Which of 8 crystals of space group Pm has a maximum zone-centre phonon frequency without LO shift of 859 cm⁻¹, within 10 cm⁻¹? We calculate the maximum zone-centre phonon frequency without LO shift one candidate at a time with MACE-MPA-0 in MACE. Earlier calculations provide the following volumes per atom for the candidates.

| candidate | volume per atom (Å³) |
|---|---|
| NiCu4AgSn2 | 14.946 |
| Zn2CdCoO4 | 13.388 |
| Zr3HfS8 | 20.813 |
| Al2Ni2Cu3Pt3 | 13.501 |
| ScAl2InN4 | 12.744 |
| GeSn6C | 28.792 |
| Li4Mg2SiGeO8 | 10.984 |
| Ni3RuSi4 | 12.624 |

Since earlier results for crystals of space group Pm mostly pair a larger volume per atom with a lower maximum zone-centre phonon frequency without LO shift, we choose candidates accordingly.

The first result, for GeSn6C, is 463 cm⁻¹.

Since the value falls short, we try NiCu4AgSn2, whose volume per atom is smaller at 14.946 Å³. It gives 188 cm⁻¹.

For NiCu4AgSn2, the value went the wrong way despite its volume per atom, which shows that other factors matter too. The search goes on. Since the value falls short, we try Li4Mg2SiGeO8, whose volume per atom is smaller at 10.984 Å³. It gives 852 cm⁻¹.

The search ends here, since this crystal is the one that matches 859 cm⁻¹.